Using BLYP in VASP 6.6.1, we searched for the biaxial strain in the (0001) plane at which the minimum direct gap of LiBiO3 (R-3c) equalled 0.544 eV within 0.010 eV. Before these calculations, the crystal structures had been relaxed with PBE. Calculations were limited to the settings -2, -1, 0, +1 and +2 %.

We began at 0 % and obtained 0.649 eV.
Too high, but one run alone did not reveal which way to move. A run at +2 % followed and gave 0.539 eV.
The value was within the tolerance of the target, which ended the search.